This entry finds the biaxial strain in the (110) plane at which the in-plane stress of NbRh3 (Cu3Au type) reaches 7.2 GPa, within 1.0 GPa. Calculations with PET-OMat-S in UPET supply each value. Only the settings -3, -1.5, +1.5 and +3 % are available for this search.

The initial setting is -1.5 %, and the result is -7.9 GPa. The current value is too low. It is known that more stretching needs more tensile stress. This points the search to +1.5 %, and the run there gives 7.0 GPa. This lies within the tolerance, so the search stops here.